For YBe2N2Cl (P-6m2), the biaxial strain in the (0001) plane is sought at which the band gap amounts to 0.654 eV, with a tolerance of 0.030 eV. Calculations with PBEsol in GPAW 26.7.0 serve to find it. The structures used here had previously been relaxed with PBE. The settings open to calculation are restricted to -1.6, -0.8, 0, +0.8 and +1.6 %.

The first run, at 0 %, gives 0.803 eV.

This exceeds the target, but one run alone does not reveal how the value responds to the setting. A second run at +0.8 % gives 0.942 eV.

A linear estimate from the last two runs places the target at about −0.86 %. The run is therefore made at −0.8 %, the nearest available setting, and yields 0.641 eV.

This is within the tolerance, and the search ends.